WTeSe (single layer): the biaxial strain in its plane required for a prescribed mean nearest-neighbour distance

We sought the biaxial strain in its plane at which the mean nearest-neighbour distance of WTeSe (single layer) reaches 2.594 Å, within 0.001 Å, using PBEsol calculations in GPAW 26.7.0. Runs can be carried out only at -0.5, 0, +0.5 and +1 %, with no intermediate settings.

We began at 0 %, which yields 2.591 Å.

It is known that stretching a crystal usually moves its atoms apart. As the value reached so far is too low, the search moves to the side this points to, where +0.5 % gives 2.594 Å. The result lies close enough to 2.594 Å to fall within the tolerance, and no further runs are needed.